## Which biaxial strain in the (10-10) plane brings the in-plane stress of ZnHgS2 (P3m1) to its target value

For ZnHgS2 (P3m1) we set out to find the biaxial strain in the (10-10) plane at which its in-plane stress reaches 0.4 GPa, within 0.1 GPa, by calculation with PET-OMAD-S+D3(BJ) in UPET 0.3.1. Only the settings -1, -0.5, +0.5 and +1 % were available for runs, and no values between them have been computed.

Our starting point was -0.5 %, where the calculation gave -0.5 GPa. Since more stretching needs more tensile stress, and the value found so far was too low, the search shifted to +0.5 %, where the result was 0.5 GPa. Since this is within the tolerance, the search was complete. Interpolating between the runs, we estimate that exactly 0.4 GPa would be reached at about +0.400 %.